## Screening crystals of four elements for a chosen minimum direct gap

Out of 12 crystals of four elements, which has a minimum direct gap of 0.4 eV, within 0.1 eV? I computed candidates one after another with PBE in CP2K. Relaxation was done separately, with rev-vdW-DF2.

For all candidates the mean atomic mass is known already:

| candidate | structure | mean atomic mass (u) |
|---|---|---|
| ZrHf2Pb3O9 | P4mm | 80.92 |
| TaPb2BiO6 | Pmm2 | 90.03 |
| SnBiSbTe4 | R3m | 137.12 |
| AgSbNCl | R3m | 69.77 |
| ZrPtSnSe6 | R3 | 97.65 |
| HgWSO6 | P-42_1m | 56.94 |
| Sr2TaBiO6 | Pmm2 | 66.12 |
| ZrTi2Pb3O9 | P4mm | 63.50 |
| Al2B4PN5 | Cm | 16.52 |
| WMoTeSe3 | P3m1 | 107.38 |
| GeSb2Te3Se | R3m | 111.13 |
| NbPb2BiO6 | Pmm2 | 81.23 |

Earlier results for crystals of four elements show that a higher mean atomic mass mostly goes with a smaller minimum direct gap, which guides the choice here.

First candidate WMoTeSe3, result 0.6 eV. Too high. A higher mean atomic mass should help, so GeSb2Te3Se (111.13 u) comes next and yields 0.3 eV. That is the one, so no further candidates need to be checked.